Search for the pressure at which CdS (wurtzite) reaches a given change in volume per atom

At which pressure does the change in volume per atom of CdS (wurtzite) reach -5.7 %, within 0.2 %? Calculations with r2SCAN in GPAW 26.7.0 answer this. The available settings are 1, 2, 3 and 4 GPa. Runs at other settings are not possible.

Starting at 1 GPa, the result is -1.6 %. The value from the first run, made at an end of the range, is too high. The settings left all lie on one side. The next run uses 2 GPa and yields -3.0 %.

Drawing a straight line through the last two runs puts the target at about 3.9 GPa. The run at 4 GPa, nearest to it, gives -5.6 %. With this result inside the tolerance, the search for -5.7 % is complete.